For V2H (C2/m), I searched for the biaxial strain in the (001) plane that gives a density of 6.016 g/cm³ within 0.008 g/cm³, using PET-OMAD-S in UPET. There are no runs outside 0, +1, +2 and +3 %, so intermediate settings cannot be checked.

The initial calculation at 0 % gives 6.128 g/cm³. The value so far is too high. Since stretching a crystal usually lowers its density, the next setting to try is +1 %, which gives 6.074 g/cm³. From a linear estimate the target lies at about +2.1 %, so next is +2 %, the closest available. It gives 6.018 g/cm³. That is within the tolerance of the target, so the search stops here after three runs.